# Adjustment of strain along [11-20] under uniaxial stress for a prescribed mean nearest-neighbour distance of HfSe2 (CdI2 type)

For HfSe2 (CdI2 type), the strain along [11-20] under uniaxial stress is to be found at which the mean nearest-neighbour distance equals 2.6687 Å to within 0.0004 Å. The question is answered by calculations with rev-vdW-DF2, using VASP. No settings other than -1.5, -1, -0.5 and 0 % were considered in the calculations.

The first run, at -0.5 %, gives 2.6713 Å. The next run used -1.5 %, which gave 2.6657 Å. This setting was chosen on the side indicated by physics, since stretching a crystal usually moves its atoms apart and the preceding value was too high.

The last two runs, joined by a straight line, place the target at about -0.96 %. At -1 %, the nearest setting available, 2.6685 Å is obtained. The target 2.6687 Å is thereby reached within the tolerance, and no further runs were made.